This search covers 12 crystals of three elements, and the aim is a shear modulus of 14.9 GPa within 3.0 GPa. Candidates are calculated one by one with PET-OMAD-S+D3(BJ) in UPET 0.3.1. Each candidate's volume per atom, known from earlier calculations, appears in the following table.

```
candidate  structure  volume per atom (Å³)
Sb2Te2S          R3m                  27.0
WMo3S8          Pmm2                  16.3
AlGa3P4        P-43m                  19.7
LaOF            R-3m                  16.0
MgCdCl4         C2/m                  22.2
Al2SeS         P-6m2                  21.8
Al2In3As5       Imm2                  25.1
YGaN2         Pmc2_1                  13.9
AlClO           Pmmn                  14.4
Mg3TeSe2      P6_3mc                  27.4
ZnHgS2          P3m1                  21.4
YSc2N3        I4/mmm                  12.0
```

Guiding the choice is a trend seen in earlier results for crystals of three elements, where a larger volume per atom mostly goes with a lower shear modulus.

The first candidate is Al2SeS, with a shear modulus of 23.0 GPa. This is too high, so a crystal with a larger volume per atom is next: MgCdCl4, with 22.2 Å³. It gives 13.4 GPa. This crystal is the one the search was looking for, found after two runs.